Here we search for one setting. What strain along [1-100] under uniaxial stress brings the uniaxial stress of Ga2BiAs (P3m1) to 0.520 GPa? We accept any result within 0.100 GPa. The runs use GPAW with PBE. Runs are possible at -2, -1, +1 and +2 %, and at no other setting.

The first run is at -2 %. It gives -1.352 GPa.

So far the value is too low. Since more stretching needs more tensile stress, the search moves to +1 %. That run gives 0.553 GPa. That meets the tolerance. No further runs are needed.